Matching a wanted surface energy within a set of films with (10-10) faces

Which of 15 films with (10-10) faces has a surface energy of 1.160 J/m², within 0.100 J/m²? The surface energy is calculated for one candidate at a time, with PET-MAD-S 1.6 in UPET 0.3.1.

The table below shows the mean nearest-neighbour distance for each candidate. The values come from earlier calculations.

```
candidate	crystal structure	film	mean nearest-neighbour distance (Å)
NbMoAs2(10-10)	P-3m1	5.8 Å	2.5877
Ti3CN2(10-10)	P-3m1	7.9 Å	1.9840
TiTa2C3(10-10)	P-3m1	8.2 Å	2.0553
CuAuSb2(10-10)	P-3m1	7.5 Å	2.6346
HfAl2(10-10)	P6_3/mmc	9.0 Å	2.7232
InSb(10-10)	wurtzite	8.0 Å	2.7908
ZrHf5N6(10-10)	P-62m	4.7 Å	2.1100
Hf2CN(10-10)	P-3m1	5.5 Å	2.2042
Ba4CdHgSn2(10-10)	R-3m	8.7 Å	3.5058
PdBi(10-10)	NiAs type	14.7 Å	2.8084
AlAs(10-10)	wurtzite	10.5 Å	2.4134
Zn6As3BrCl2(10-10)	P31m	12.3 Å	2.3722
YAlPd(10-10)	P-62m	18.6 Å	2.7474
Sc2In(10-10)	P6_3/mmc	13.0 Å	2.9624
LaInPt(10-10)	P-62m	13.4 Å	2.8965
```

Among films with (10-10) faces, a larger mean nearest-neighbour distance mostly goes with a lower surface energy. This follows from earlier results and guides the search.

First, Ti3CN2(10-10) is calculated. The result is 3.447 J/m².

The value exceeds the target. YAlPd(10-10), whose mean nearest-neighbour distance is larger at 2.7474 Å, is calculated next. It gives 1.495 J/m².

Joining the last two results by a straight line points to a mean nearest-neighbour distance near 2.8784 Å. LaInPt(10-10) is nearest among those left, with 2.8965 Å, and gives 1.167 J/m².

This crystal is the one we looked for. The search ends here.